Target: a lattice parameter c of 8.800 Å for Pb2CBr2O3 (P4/mbm), within 0.020 Å. The pressure is varied. Runs use PBEsol in VASP. Runs are available only at 0, 2.5, 5 and 7.5 GPa.

Starting at 0 GPa gives 9.056 Å.

The value so far is too high. Since pressure usually shortens the lattice parameters, the next setting is 5 GPa. It gives 8.813 Å.

This is within the tolerance. The search ends.